## Tuning the mean nearest-neighbour distance of NaF (rock salt) by share of F replaced by H

Using UPET with PET-MAD-S 1.6, I looked for the share of F replaced by H at which the mean nearest-neighbour distance of NaF (rock salt) came to 2.3133 Å, allowing a deviation of 0.0050 Å. Only the settings 0, 25, 50, 75 and 100 % were available for runs, so I could not check anything in between.

I started at 0 %, which gave 2.2987 Å. The result from the first run, made at an end setting, was too low. Because no setting existed past that end, the search could only continue in one direction, and 25 % gave 2.3100 Å. The result was within the tolerance, which ended the search after two runs.